**Finding the biaxial strain in the (001) plane that gives Sr2NbVO6 (P4/mmm) the desired mean nearest-neighbour distance**

The search described below seeks the biaxial strain in the (001) plane at which Sr2NbVO6 (P4/mmm) has a mean nearest-neighbour distance of 2.144 Å, within 0.002 Å, with every run done with PBE in Quantum ESPRESSO 7.5. Runs are available at -2.25, -1.5, -0.75 and 0 % and at no other settings, which means the setting in question can only be one of these.

The initial run is made at 0 % and gives 2.152 Å.

It is known that stretching a crystal usually moves its atoms apart. With the current value too high, this pointed the search toward -0.75 %, and the run there gave 2.144 Å. This satisfies the tolerance, and the search is complete.